For Al2AsP (Cm), we look for the share of Al replaced by In at which the mean nearest-neighbour distance equals 2.4678 Å within a tolerance of 0.0090 Å. The answer is found by running PBE calculations in GPAW 26.7.0 at several settings. The settings available for runs are 0, 16.7, 50, 83.3 and 100 %, and each run uses exactly one of them.

The initial run is made at 83.3 % and gives 2.5314 Å. The result is too high, but one run cannot show which way the setting should change, so the next calculation is done at 50 %. It gives 2.4640 Å.

As this lies within the tolerance of the target, the search ended at this point. The interpolated setting for exactly 2.4678 Å lies at about 51.9 %.